This memo tracks a search: for GaInTe2 (P2/m), what share of Te replaced by Se brings the lattice parameter a to 7.08 Å within 0.02 Å? Each run uses PBE in VASP 6.6.1. We can run the calculations at 0, 16.7, 50, 83.3 and 100 % and at no other settings.

First up is 50 %, giving 7.21 Å. Since the result is too high and a single run gives no direction, we add a run at 0 %, which gives 7.41 Å. The straight line through the two most recent runs hits the target around 82 %. At 83.3 %, the nearest available setting, we get 7.09 Å. That is inside the tolerance, so the search stops here after three runs.